We search 15 crystals of space group R3 for one with a formation energy of -0.88 eV/atom to within 0.10 eV/atom, running PBEsol calculations in VASP one candidate at a time. The table below lists the mean nearest-neighbour distance for every candidate, taken from earlier calculations.

| candidate | mean nearest-neighbour distance (Å) |
|---|---|
| Li2NbPO6 | 1.8053 |
| Co3PdSi4 | 2.3310 |
| Mg2HfTiO6 | 1.9658 |
| LaFeRu2O6 | 2.0335 |
| V2MnGaO6 | 1.9342 |
| Ni3IrSi4 | 2.3629 |
| YTiAl2O6 | 1.9517 |
| Cu3Au2PdSn6 | 2.6220 |
| ZrTiMn2O6 | 2.0003 |
| Cd2SiSnO6 | 1.9221 |
| GaIn6P7 | 2.4773 |
| Co3NiSi4 | 2.3057 |
| NiSiBi2O6 | 1.9403 |
| Na2HfMoO6 | 2.0185 |
| YInNi2O6 | 1.9696 |

Among crystals of space group R3, a larger mean nearest-neighbour distance has mostly gone with a higher formation energy in earlier results, which helps us decide what to try.

1. We start with YInNi2O6, whose formation energy comes out as -1.72 eV/atom.
2. That is too low, so the next candidate should have a larger mean nearest-neighbour distance: Co3NiSi4, with 2.3057 Å. It gives -0.69 eV/atom.
3. Since the result is above the target, we pick a crystal with a smaller mean nearest-neighbour distance, namely LaFeRu2O6 (2.0335 Å). It gives -1.60 eV/atom.

This search ends without a hit. The guiding rule, together with the three runs made, suggests a mean nearest-neighbour distance somewhere from 2.0335 Å to 2.3057 Å, yet every candidate left to try sits outside that range. The nearest value came from Co3NiSi4, at -0.69 eV/atom.